## Identifying a crystal with a chosen transverse speed of sound among crystals that contain silicon

This search targets a transverse speed of sound of 7.04 km/s, within 0.10 km/s, among 10 crystals that contain silicon. Each candidate is calculated separately with PBE in VASP. Each candidate's mean atomic mass, known in advance, is given in the table.

```
candidate,mean atomic mass (u)
Si5Sn3 (P-43m),62
WSiC2 (R3m),59
SiO2 (rutile),20
SiGe2PbO8 (P2),42
Rb2SiF6 (Fm-3m),35
NiSi (Pmmn),43
SiGe2SnO8 (Pmmm),35
ZrSi5C6 (P31m),25
Si3Ge2SnN8 (Pm),33
Mg2SiSnN4 (I-4),31
```

Among crystals that contain silicon, previous calculations indicate that those with a higher mean atomic mass tend to have a lower transverse speed of sound. The search uses this trend.

The first candidate is Si5Sn3, with a transverse speed of sound of 3.23 km/s. To raise the result, the search moves to a lower mean atomic mass with ZrSi5C6 (25 u), which gives 5.80 km/s. The value is too low. Next comes SiO2, with a lower mean atomic mass of 20 u, giving 6.98 km/s. The search concludes with this crystal, which matches the target.